Problem: which of 15 films with (10-10) faces that contain oxygen has an electron affinity of 5.02 eV, within 0.10 eV? I calculate the electron affinity with PBE in Quantum ESPRESSO 7.5, one candidate at a time.

The table below shows the band gap for every candidate, taken from earlier calculations.

```
candidate          crystal structure                     film  band gap (eV)
Li3Al2GaO6(10-10)               P31m                   13.9 Å           1.83
ZnO(10-10)                  wurtzite                    8.5 Å           1.05
K2Si2Pb2O7(10-10)                P-3                    5.0 Å           3.23
SiO2(10-10)                      R32                    4.6 Å           3.68
HfSiO4(10-10)                 P6_3mc                    5.1 Å           4.57
ScAl3O6(10-10)                 P-3m1                    5.4 Å           3.08
NaInO2(10-10)                   R-3m                    5.7 Å           0.72
MgZn3O4(10-10)                     –  11 Å, Mg at the surface           1.26
MgZnO2(10-10)                   R-3m                    4.4 Å           0.93
MgO(10-10)                  P6_3/mmc                    9.1 Å           3.05
V2Tl4O7(10-10)                 P-3m1                    5.3 Å           2.60
Zn4S3O(10-10)                      –   13 Å, O at the surface           1.61
Zn3Se2O(10-10)                     –   10 Å, O at the surface           0.92
Zn3CdO4(10-10)                     –  11 Å, Cd at the surface           0.45
ScInO3(10-10)               P6_3/mmc                    9.0 Å           1.45
```

In earlier results for films with (10-10) faces that contain oxygen, the electron affinity is mostly smaller when the band gap is larger. This tells me which candidate to try.

The first candidate is ZnO(10-10). Its electron affinity is 4.78 eV. Too low. I move to a smaller band gap and choose NaInO2(10-10) (0.72 eV), which gives 5.03 eV. This is the crystal I was looking for, found after two runs.